At which pressure does the mean nearest-neighbour distance of Au4SnPbP4 (Amm2) reach 2.390 Å, within 0.001 Å? Calculations with PBE in SIESTA 5.4.2 should answer this. The choice is limited to 0, 1, 2 and 4 GPa. Settings in between can't be run.

At 0 GPa, the result is 2.420 Å.
So far the result is too high. We know that pressure usually brings the atoms closer together. That points to 2 GPa, which gives 2.404 Å.
Drawing a straight line through the last two results gives roughly 3.7 GPa. The nearest setting we can use is 4 GPa, and it gives 2.390 Å.
Good enough. The search is finished.